The aim is to find the biaxial strain in the (001) plane at which TiO2 (I4_1/amd) has a minimum direct gap of 2.357 eV to within 0.009 eV, using PBEsol in FLEUR. The settings open to us are limited to -1, 0, +1 and +2 %.

Starting at 0 %, we obtain 2.419 eV.

That is too high, and one run does not show which way to go, so we tried +2 % next, which gives 2.317 eV.

The last two points, joined by a straight line, meet the target at about +1.2 %. We used +1 %, the nearest setting, which gives 2.363 eV.

That meets the tolerance, and the search finishes after three runs.